Locating the biaxial strain in the (001) plane that yields the required volume per atom in V3Si (Pm-3n)

This entry records a search for the biaxial strain in the (001) plane that brings the volume per atom of V3Si (Pm-3n) to 12.835 Å³, with a tolerance of 0.020 Å³. Each run uses PBEsol in VASP 6.6.1. Calculations are available only at 0, +1, +2 and +3 %.

Starting at 0 %, the result is 12.577 Å³. At this stage the result is too low. It is known that stretching a crystal usually gives it more volume, so the search moved to +2 %, which gave 12.833 Å³. As this is within the tolerance around the target, the search ends.